Search for the share of Si replaced by Pb that yields a target lattice parameter c in Si3Sn (P3m1)

For Si3Sn (P3m1), the share of Si replaced by Pb yielding a lattice parameter c of 7.0233 Å to within 0.0600 Å is sought. LDA calculations with GPAW are used for this purpose. No settings other than 0, 33.3, 66.7 and 100 % were available for the calculations.

At 100 %, a value of 7.8068 Å is obtained. The value from the first run at an extreme setting was found to be too high, which left settings on one side only. 33.3 % was taken next and gave 6.9976 Å. The result falls within the tolerance, and the search was terminated at this point.